# Matching a specified band gap among crystals that contain arsenic

Using GPAW and PBE+D3(BJ), the band gap is calculated for candidates from a set of 9 crystals that contain arsenic, one at a time, until a value within 0.06 eV of 0.38 eV is found. Prior to these calculations, all structures were relaxed with PBE. Known values of mean atomic mass for all candidates:

```
candidate        mean atomic mass (u)
Al7As4P3 (C2)                    41.5
AlGa7As5P3 (Cm)                  61.4
In3As2P (P3m1)                   87.5
AlGa5As6 (P31m)                  68.8
AlGa3As3N (Cm)                   59.4
Cd2AsCl (R-3m)                   83.8
AlAsO4 (P3_121)                  27.7
Ga3SbAsP (P3m1)                  72.8
In4AsP3 (Amm2)                   78.4
```

Selection rule, valid for crystals that contain arsenic: a higher mean atomic mass mostly indicates a smaller band gap, according to earlier results. The first candidate is In4AsP3. Its band gap is 0.15 eV. The value is too low. AlGa5As6, with its lower mean atomic mass of 68.8 u, is calculated next and yields 0.42 eV. The result agrees with the target of 0.38 eV within the tolerance. This crystal is therefore the one sought, found after two runs.